Among 11 crystals of space group Cm that contain phosphorus, one with a shear modulus of 71.4 GPa (tolerance 2.0 GPa) is sought. Candidates are calculated one after the other with PET-OMAD-S in UPET 0.3.1. Previous calculations have established the mean nearest-neighbour distance of each candidate. These values are collected here.

| candidate | mean nearest-neighbour distance (Å) |
|---|---|
| GaIn4Sb2P3 | 2.5386 |
| AlIn5As3P3 | 2.5031 |
| Al7InSb2As2P4 | 2.4257 |
| Al5Ga2As6P | 2.4310 |
| Al2InAsP2 | 2.4061 |
| Al4GaInP6 | 2.3739 |
| In5AsP2N2 | 2.2973 |
| Al2B4Sb2As3P | 2.1629 |
| InB5P6 | 1.9973 |
| AlGaIn4Sb2P4 | 2.4687 |
| Al2Ga3BP6 | 2.1902 |

In earlier results for crystals of space group Cm that contain phosphorus, crystals with a larger mean nearest-neighbour distance were mostly found to have a lower shear modulus. This is taken into account when selecting the next candidate.

We start with Al2Ga3BP6, which gives 51.8 GPa. This is too low, so a crystal with a smaller mean nearest-neighbour distance is next: InB5P6, whose mean nearest-neighbour distance is 1.9973 Å. It gives 96.5 GPa. From a linear estimate through the last two results, the target lies near a mean nearest-neighbour distance of 2.1056 Å. The closest remaining candidate is Al2B4Sb2As3P, at 2.1629 Å, which gives 56.8 GPa. Taken together, the results and the search rule indicate that the wanted crystal should have a mean nearest-neighbour distance in the range from 1.9973 Å to 2.1629 Å. None of the untried candidates has a mean nearest-neighbour distance in this range, so the search stops here. Of all crystals computed, Al2B4Sb2As3P came closest, with 56.8 GPa.